I wanted to know at which share of In replaced by Ga the volume per atom of InSb (zinc blende) would come to 28.885 Å³, within 0.300 Å³. This was worked out with HSE06 calculations in the unnamed code. Runs were possible only at the settings 0, 37.5, 62.5, 87.5 and 100 %, so the calculations were limited to these values.

At 62.5 %, the first calculation gave 31.102 Å³. The value was above the target. Since one run could not show the direction, a second run was made at 0 %, which gave 35.016 Å³. A linear estimate based on the last two runs gave about 98 %. The run at the nearest available setting, 100 %, gave 28.929 Å³. This result was close enough to the target of 28.885 Å³, and the search was stopped after three runs.

The following table summarises the runs described above in the order in which they were performed.

| share replaced (%) | volume per atom (Å³) |
|---|---|
| 62.5 | 31.102 |
| 0 | 35.016 |
| 100 | 28.929 |